### Screening of crystals that contain germanium for a target density of states near the Fermi level

A density of states near the Fermi level of 1.077 states/eV per atom, within 0.030 states/eV per atom, is sought among 13 crystals that contain germanium. For this purpose, the candidates are calculated individually with GPAW at the PBEsol level. For each candidate, the volume per atom has been obtained in earlier calculations. These values are collected in the table below.

| candidate | structure | volume per atom (Å³) |
|---|---|---|
| Fe2Ge | P6_3/mmc | 11.8 |
| Ca2GeSn | Amm2 | 26.8 |
| MnFe6Ge | P4/mmm | 11.1 |
| ZrWGe | Ima2 | 17.0 |
| Co5PdSiGe2 | Amm2 | 12.0 |
| Ni3PtGe4 | P4/mmm | 13.3 |
| VCu2Ge | P4/mmm | 12.6 |
| Ge2SnPb3C2 | Pmm2 | 23.7 |
| Si5Ge2C3 | Cm | 13.8 |
| Ge2Pb3C | I-4m2 | 26.6 |
| VRuGe | P-6m2 | 13.8 |
| PtGe3Te2Se2 | C2/m | 21.9 |
| GaGeSn2 | Cm | 22.3 |

In earlier results for crystals that contain germanium, the volume per atom and the density of states near the Fermi level mostly change in opposite directions. This relation, limited to crystals that contain germanium, served as a guide in the search.

The first candidate is Ni3PtGe4, for which a density of states near the Fermi level of 0.528 states/eV per atom is obtained. Since the value is too low, the search moves to a smaller volume per atom. For MnFe6Ge, with 11.1 Å³, 1.068 states/eV per atom is obtained. As this value lies within the tolerance of the target, the search among the crystals was concluded with this candidate.